For YAlO3 (R32), the volume per atom should come to 11.422 Å³, within 0.030 Å³, and the task is to find the pressure that does this. Calculations are made with PBE in SIESTA 5.4.2. The calculations can be set up at 0, 2, 4, 6 and 8 GPa, and at no other settings.

The run at 0 GPa comes out at 11.708 Å³. So far the result is too high. It is known that pressure lowers the volume per atom. That points to 4 GPa as the next setting, and it gives 11.434 Å³. The target of 11.422 Å³ is now met within the tolerance, so the search ends after two runs.